### Screening sheets that contain selenium for a target electron affinity

One candidate at a time, r2SCAN+rVV10 calculations in VASP give the electron affinity of 13 sheets that contain selenium, until one reaches 5.22 eV within 0.08 eV. A prior relaxation with PBEsol provided the crystal structures for these calculations. The table below collects the band gap of all candidates, as obtained in earlier calculations.

\begin{tabular}{lr}
\hline
candidate & band gap (eV) \\
\hline
TaNbSe2S2I4 & 1.607 \\
In2Se3 & 0.744 \\
Sb2Se3 & 0.768 \\
ZrSe2 & 0.681 \\
SnSe2 & 1.065 \\
BiSb3Se6 & 0.799 \\
Bi4Se3S3 & 1.292 \\
Bi2Sb4Se9 & 0.815 \\
PbSe & 1.552 \\
BiSbSe3 & 0.861 \\
GaSe & 2.615 \\
SnSe & 0.911 \\
InSe & 2.084 \\
\hline
\end{tabular}

In sheets that contain selenium, the electron affinity is mostly smaller when the band gap is larger, as earlier results show. The search uses this trend to pick candidates. Calculation of In2Se3 comes first and gives 5.80 eV. The result is too high, so the next candidate has a larger band gap: SnSe2, with 1.065 eV. It gives 5.23 eV. That is within the tolerance, which ends the search with this crystal.